Using PBE in GPAW, the pressure was adjusted from run to run to bring the lattice parameter c of ZnCu2GeSe4 (I-42m) to 11.2113 Å, within 0.0200 Å. The available settings are limited to 0, 2, 4 and 6 GPa.

Starting at 0 GPa, the value obtained is 11.3204 Å. It is known that pressure usually shortens the lattice parameters. As the value at this point was too high, 4 GPa was chosen next and returned 11.1056 Å.

The last two runs, joined by a straight line, point to about 2.0 GPa. Taking the nearest available setting, 2 GPa, gives 11.2048 Å. With 11.2048 Å at 2 GPa, the condition is satisfied and the search ends after three runs.